Question: at which strain along [001] under uniaxial stress does the Fermi velocity of MnCo2Pb (Heusler) reach 4.12 ×10⁵ m/s, within 0.01 ×10⁵ m/s? Calculations with MS-B86bl in VASP answer it. The only available settings are -1.5, -0.75, 0, +0.75 and +1.5 %.

The first run, at 0 %, gives 4.20 ×10⁵ m/s. Too high. One run gives no direction, so the second is at −1.5 %, giving 4.25 ×10⁵ m/s. Since the last step led away from the target, +0.75 % on the other side is tried next and gives 4.16 ×10⁵ m/s. A straight line through the two latest runs hits the target at about +1.75 %. At +1.5 %, the nearest available setting, the result is 4.13 ×10⁵ m/s. That is close enough to the target of 4.12 ×10⁵ m/s, and the search stops after four runs.